**MoSiGe (Cmmm): adjusting the thickness of a film with (010) faces to reach a given density of states near the Fermi level**

We want to know the thickness of a film with (010) faces for which the density of states near the Fermi level of MoSiGe (Cmmm) comes to 0.451 states/eV per atom within 0.010 states/eV per atom. Calculations with PBE, carried out in GPAW, will tell us. The set of possible settings is fixed: runs can be made at 4, 8.1, 12.1 and 16.2 Å, but not at any other value.

As a starting point we take 4 Å, and the result is 1.309 states/eV per atom.
Since the first run already sat at an end of the range and came out too high, the search can only move the other way. 12.1 Å gives 0.428 states/eV per atom.
Because the target falls between the results for 4 Å and 12.1 Å, we move to 8.1 Å, between these two settings, and get 0.454 states/eV per atom.
The result is within the accepted tolerance, so we can stop.